At which pressure does the mean nearest-neighbour distance of Rb2KNb3O9 (P3m1) reach 2.0513 Å, within 0.0005 Å? We answer this with HSE06 calculations in VASP 6.6.1. The choice is restricted to the settings 0, 3, 6 and 12 GPa, since runs are possible at these values only.

Our first run is at 12 GPa and gives 2.0604 Å.

Next came 6 GPa, which gave 2.0556 Å. It was chosen because the first run, made at the outermost setting, had produced a value that was too high, leaving only the settings on one side.

A linear estimate from the last two results puts the target near 0.6 GPa. We therefore run at 0 GPa, the closest available setting, and obtain 2.0513 Å.

Since this lies within the tolerance, no further runs are needed.